Which share of Te replaced by Se brings the density of ScTe (P6_3/mmc) to 5.485 g/cm³, within 0.030 g/cm³, can be answered with PBEsol calculations in VASP, and that is what was done here. The choice is restricted to 0, 25, 62.5, 87.5 and 100 %, since those are the only settings at which runs can be made.

The search begins at 25 %, which gives 5.716 g/cm³. That is higher than wanted. To find out in which direction to move, a second run was done at 87.5 %, with the result 5.300 g/cm³. A straight line through the last two runs reaches the target at about 60 %. The nearest available setting is 62.5 %, which gives 5.484 g/cm³. With 5.484 g/cm³ at 62.5 %, the target of 5.485 g/cm³ is reached within tolerance, which took three runs.

The table below lists every run from the steps above, in the order they were carried out.

| share replaced (%) | density (g/cm³) |
|---|---|
| 25 | 5.716 |
| 87.5 | 5.300 |
| 62.5 | 5.484 |